## Selecting from elemental crystals by Debye temperature

Using Tersoff in LAMMPS, we calculate the Debye temperature of 13 elemental crystals one at a time until one reaches 2293 K, within 80 K.

We begin from the mean nearest-neighbour distances obtained in earlier calculations, shown for each candidate in the table that follows.

| candidate | structure | mean nearest-neighbour distance (Å) |
|---|---|---|
| Si | Ia-3 | 2.32 |
| Ge | I4/mmm | 2.44 |
| Ge | diamond | 2.45 |
| Si | I4/mmm | 2.33 |
| C | diamond | 1.54 |
| Si | R-3 | 2.37 |
| Ge | P6_3/mmc | 2.45 |
| Ge | P4_32_12 | 2.50 |
| Ge | Ia-3 | 2.40 |
| Ge | Cmcm | 2.46 |
| C | P6_3/mmc | 1.54 |
| C | R-3 | 1.56 |
| Si | Cmcm | 2.35 |

Within elemental crystals, those with a larger mean nearest-neighbour distance have in earlier results mostly shown a lower Debye temperature, so the mean nearest-neighbour distance serves as a guide when choosing among the candidates.

The search starts with Ge (Ia-3), for which the result is 308 K.

That is too low, so the next candidate should have a smaller mean nearest-neighbour distance: C (diamond), with 1.54 Å, which gives 2317 K.

We have therefore found the crystal in question and can stop here.